I ask at which biaxial strain in the (001) plane the in-plane stress of HfCoNiSi2 (I-4m2) reaches 2.985 GPa, within 0.600 GPa, and answer this with PBEsol calculations in VASP. For this question I was limited to -2.4, -1.2, +1.2 and +2.4 %.

I start at +2.4 % and obtain 5.322 GPa. At this point my result was too high. It is known that more stretching needs more tensile stress, so the next setting I chose was −1.2 %, and it yielded −3.272 GPa. A straight line through the last two runs reaches the target at about +1.4 %. The nearest available setting is +1.2 %, which gives 2.886 GPa. This is close enough to 2.985 GPa to meet the tolerance, and I stopped there.